### Searching crystals of space group R3m for a target mean nearest-neighbour distance

The aim was to find, among 11 crystals of space group R3m, a crystal whose mean nearest-neighbour distance equals 2.672 Å to within 0.020 Å. Each candidate was calculated in turn using LDA in CP2K.

Below, the candidates are listed together with their previously known mean atomic mass.

```
candidate    mean atomic mass (u)
ZnAlSbSe                    73.27
GaAgSeS                     72.16
MnZnS2                      46.11
KTiPBr                      49.46
Ga4Sb3As                    89.89
ZnCd2Hg2Te5                132.94
Al8P7N                      27.92
Bi2Se3                     130.97
CdSiSb2                     96.00
In2SbAs                    106.58
Al4SbAs3                    56.81
```

The selection relied on a trend seen in earlier results for crystals of space group R3m, in which a higher mean atomic mass usually accompanies a larger mean nearest-neighbour distance.

The initial candidate was MnZnS2, whose mean nearest-neighbour distance came out at 2.314 Å. With the result below the target, the search moved to In2SbAs, whose mean atomic mass is higher at 106.58 u, and obtained 2.666 Å. This crystal thus satisfies the target of 2.672 Å and concludes the search.